The question here is which pressure brings the lattice parameter a of LiBS2 (R3m) to 3.2829 Å, with a tolerance of 0.0060 Å. The runs were done with PBE in GPAW 26.7.0. Keep in mind that runs can be done only at 0, 2, 4, 6 and 8 GPa.

We start at 0 GPa and obtain 3.3756 Å. Because pressure usually shortens the lattice parameters, a value that is too high calls for 4 GPa next. This run gives 3.3125 Å.

A straight line through the two latest results hits the target at about 5.9 GPa. The closest setting is 6 GPa, with a result of 3.2860 Å. This is within the tolerance, so the search ends here.

The following table gives each of these runs in turn, from first to last.

```
pressure (GPa)   a (Å)
0               3.3756
4               3.3125
6               3.2860
```